We searched for the shear strain between [11-20] and [1-100] that gave KNbO3 (R3m) a minimum direct gap of 2.826 eV, within 0.010 eV. The calculations used PBEsol in VASP. We could run the calculations at 0, +1.5, +3 and +4.5 % and at no other settings.

At 0 %, the first run gave 2.997 eV.

The first run sat at the edge of the available settings, and its value came out too high. That left one side to search. +3 % came next and gave 2.825 eV.

The result was close enough to the target of 2.826 eV. The search ended after two runs.

By interpolation, exactly 2.826 eV corresponded to about +2.98 %.